Finding the biaxial strain in the (001) plane that gives NbRuPb2O6 (P4/mmm) a chosen density

In this part I wanted to find out at which biaxial strain in the (001) plane the density of NbRuPb2O6 (P4/mmm) reaches 8.75 g/cm³, within 0.02 g/cm³. To answer this I ran calculations with PBE in VASP. I could only run the calculations at -2, -1, 0, +1 and +2 %.

I began with a run at 0 %, which gave 8.88 g/cm³.

The value so far was too high. Since stretching a crystal usually lowers its density, I moved to +1 %, which gave 8.76 g/cm³.

Since this lies within the tolerance, I took it as the final result and stopped.